**Finding the pressure at which Al2Sn (Immm) reaches a set volume per atom**

Target: a volume per atom of 20.8 Å³, within 0.1 Å³, for Al2Sn (Immm). Setting varied: pressure. Method: PBE in VASP 6.6.1. The accessible settings are limited to 0, 1, 2, 3 and 4 GPa.

Starting at 1 GPa, the value is 20.4 Å³.

The value so far is too low. Since pressure lowers the volume per atom, the next run uses 0 GPa, which gives 20.8 Å³.

This is within the tolerance, so the search ends.